## Choosing the biaxial strain in the (111) plane that gives KNbH3 (cubic perovskite) its target volume per atom

We seek the biaxial strain in the (111) plane at which KNbH3 (cubic perovskite) has a volume per atom of 12.85 Å³ (tolerance 0.04 Å³). The volume per atom is calculated with PBE, using VASP 6.6.1. We may carry out runs at -2, -1, 0, +1 and +2 % and at no intermediate or additional settings.

Run 1 at −1 %: 12.46 Å³. The current result is too low. Given that stretching a crystal usually gives it more volume, 0 % is the sensible next choice, and it yields 12.65 Å³. A linear estimate from the last two runs puts the target near +1.1 %. We take the closest setting, +1 %, and obtain 12.83 Å³. This is within the tolerance of the target, so the search ends here.